How I found the biaxial strain in the (100) plane for a chosen maximum zone-centre phonon frequency without LO shift in GeO2 (rutile)

I searched for the biaxial strain in the (100) plane at which the maximum zone-centre phonon frequency without LO shift of GeO2 (rutile) comes to 842.9 cm⁻¹, with a tolerance of 1.0 cm⁻¹, running PBEsol in GPAW 26.7.0. My runs are limited to -3.6, -2.4, -1.2 and 0 %, with nothing in between.

I started at -3.6 % and got 854.9 cm⁻¹.

With the first run placed at one end of the range of settings and its result too high, all remaining candidates lie on a single side. Among them, -1.2 % comes next, and it gives 843.4 cm⁻¹. This is close enough to 842.9 cm⁻¹, so no further runs were needed.